It is to be determined at which biaxial strain in the (001) plane the minimum direct gap of WMo2TeO12 (Cm) reaches 1.10 eV, within 0.02 eV. This is answered by calculations with PBEsol in VASP 6.6.1. Calculations can be performed only at -1.5, -1, -0.5 and 0 %.

The initial setting is 0 %, for which the calculation gives 0.80 eV. Because the first run was placed at the end of the available range and its value was too low, the search is restricted to the settings on one side. The next run uses -1 %, and 0.99 eV is obtained. A straight line through the last two runs reaches the target at about -1.58 %. The nearest available setting, -1.5 %, is used next and gives 1.10 eV. The search therefore ends, the target of 1.10 eV having been reached within the tolerance after three runs.